Here the task is to find the biaxial strain in the (0001) plane that brings the strain normal to the plane of LaYAlGaO6 (R3) to 1.978 %, with a tolerance of 0.200 %. The runs are done with PBE in VASP. I can only run the calculation at -3, -1.5, +1.5 and +3 %, so I will restrict the search to these settings.

My first calculation is at +3 %. It gives -1.593 %. Since the value is too low and a crystal that is stretched in a plane usually gets thinner across it, I shift to -1.5 %. The result there is 0.941 %. If the value changed linearly, the target would be reached at about -3.3 %. The closest available setting is -3 %. It gives 2.007 %. This is close enough to the target of 1.978 %, and the search ends after three runs.

Here I summarise all of the runs above, keeping the order in which I made them.

| strain (%) | normal strain (%) |
|---|---|
| 3 | -1.593 |
| -1.5 | 0.941 |
| -3 | 2.007 |